Question: which biaxial strain in the (100) plane brings the band gap of BaTi2O5 (C2) to 2.38 eV, within 0.01 eV? Method: r2SCAN in VASP 6.6.1. PBEsol was used for the preceding structure relaxation. No setting other than -3.6, -2.4, -1.2 and 0 % is open for a run.

The search starts at 0 %. The result there is 2.49 eV.
The search began at the end of the range. That first value was too high. So the remaining settings all lie on one side. Next comes −1.2 %, which gives 2.45 eV.
A linear estimate from the last two runs puts the target near −3.3 %. The run is made at −3.6 %, the closest available setting. The result is 2.38 eV.
That is within the allowed distance from 2.38 eV. The search is complete.